Choosing the biaxial strain in the (0001) plane for a target band gap in AlInAs2 (R3m)

For AlInAs2 (R3m), we search for the biaxial strain in the (0001) plane that gives a band gap of 1.205 eV, with a tolerance of 0.007 eV. The calculations use HSE06@PBE in GPAW 26.7.0. All structures used here were first relaxed with PBEsol. You can pick from -1, 0, +1 and +2 %, and no other settings are possible for the runs.

At -1 %, our first calculation gives 1.278 eV. The first run, at the outermost setting, gave a value that is too high. With that, the search can only move in one direction. Next comes +1 %, with a result of 1.200 eV. This is within the tolerance of the target, so the search stops here. For the record, interpolation between runs gives about +0.87 % for exactly 1.205 eV.